The task is to find which of 13 crystals of four elements comes to a formation energy of −0.73 eV/atom, allowing 0.09 eV/atom. The candidates are calculated with PBE in VASP, one at a time.

The following table gives the mean atomic mass of all candidates, which is known beforehand.

| candidate | structure | mean atomic mass (u) |
|---|---|---|
| Tb4CoRu6Ge6 | Im-3m | 102 |
| Nb4FeSi2Ge | I4/mcm | 70 |
| Zr3Ti3MoN7 | Cm | 44 |
| K4PdPtF12 | R-3m | 38 |
| Mg2TiSiO6 | Cm | 22 |
| Sr5Co2Rh12C10 | Fmmm | 66 |
| Ca2ZnCdO4 | P-42m | 40 |
| Y3CdFeAu4 | R-3 | 136 |
| Au3Pd2Pt2Rh | P2/m | 162 |
| Al5In2As6P | Cm | 60 |
| Tm2Y2Fe13B4 | Cmmm | 61 |
| Ti4InSbC2 | P-6m2 | 57 |
| Dy2CdFe2Sn3 | Cmcm | 113 |

Previous results for crystals of four elements indicate that the formation energy is mostly higher where the mean atomic mass is higher. This relation guided the search. The first calculation is for Zr3Ti3MoN7 and gives −1.48 eV/atom. The value is too low. The next choice is therefore Nb4FeSi2Ge, which has a higher mean atomic mass of 70 u, and its result is −0.50 eV/atom. A linear estimate points to a mean atomic mass of about 64 u. Among the remaining crystals, Sr5Co2Rh12C10 is closest (66 u). For it, 0.15 eV/atom is found. The result for Sr5Co2Rh12C10 moved away from the target, against the rule of thumb, so the mean atomic mass is not all that counts. The search goes on from here. Since the result is above the target, a crystal with a lower mean atomic mass is chosen next. This is Ti4InSbC2, whose mean atomic mass is 57 u, and it gives −0.71 eV/atom. This matches the target of −0.73 eV/atom within the tolerance, so the search among the crystals ends here.